Using GPAW with HSE06@PBE, we go through 10 films that contain cadmium, one at a time, to find an ionisation energy of 5.77 eV within 0.10 eV. We took structures that had already been relaxed with PBE. Here is the band gap of each candidate, as found in earlier calculations.

| candidate | crystal structure | film | band gap (eV) |
|---|---|---|---|
| MgZnCdO3(11-20) | P3m1 | 10.1 Å | 2.47 |
| Cd4SeS3(11-20) | P3m1 | 10.6 Å | 2.34 |
| Li4CdP2(11-20) | R-3m | 4.4 Å | 2.00 |
| MgCd2Se3(10-10) | P6_3mc | 7.5 Å | 2.38 |
| CdSe(10-10) | wurtzite | 7.6 Å | 2.05 |
| HfAl2CdO6(11-20) | P-3m1 | 3.4 Å | 4.42 |
| Cd7Se2S5(110) | – | 15 Å, Se at the surface | 2.01 |
| Cd2TeS(11-20) | – | 8 Å, Te at the surface | 2.56 |
| SrCdPbP2(0001) | – | 15 Å, Pb at the surface | 0.83 |
| Zn2CdSe3(11-20) | P3m1 | 8.3 Å | 2.46 |

In earlier results for films that contain cadmium, band gap and ionisation energy mostly rise together: a larger band gap tends to mean a higher ionisation energy.

The first candidate is MgZnCdO3(11-20), with an ionisation energy of 6.79 eV. With the result above the target, the next choice is Li4CdP2(11-20), which has a smaller band gap of 2.00 eV. Its result is 4.29 eV. Drawing a straight line through the two latest results suggests a band gap of about 2.28 eV. The closest remaining candidate is Cd4SeS3(11-20) (2.34 eV), which gives 6.53 eV. That is too high, so the next candidate should have a smaller band gap: Cd7Se2S5(110), with 2.01 eV. It gives 6.35 eV. This search ends without a hit. The guiding rule, together with the four runs made, suggests a band gap somewhere from 2.00 eV to 2.01 eV, yet every candidate left to try sits outside that range. The nearest value came from Cd7Se2S5(110), at 6.35 eV.